# Adjusting biaxial strain in the (111) plane to reach a target minimum direct gap for Ge3N4 (I-43d)

We sought the biaxial strain in the (111) plane at which the minimum direct gap of Ge3N4 (I-43d) reaches 1.80 eV, within 0.03 eV, using PW91 calculations in GPAW. The atomic positions and cell parameters used were those obtained from a previous PBEsol relaxation. Runs are available at -1.5, -0.75, 0, +0.75 and +1.5 % and at no other settings.

We began at +1.5 %, which yields 1.55 eV. An undershoot at the very first run, which used the outermost setting, leaves a single direction open. Moving one step in that direction, to 0 %, gives 1.90 eV. A linear estimate based on the last two points places the target near +0.43 %. We therefore ran at +0.75 %, the closest setting available, and obtained 1.74 eV. No available setting meets the tolerance. The target, 1.80 eV, lies between the results for the neighbouring settings 0 % and +0.75 %, of which +0.75 % comes closer, at 1.74 eV. Interpolating linearly between them places the target at approximately +0.47 %.

A full record of the runs, in the order in which they were made, is given below.

| strain (%) | minimum direct gap (eV) |
|---|---|
| 1.5 | 1.55 |
| 0 | 1.90 |
| 0.75 | 1.74 |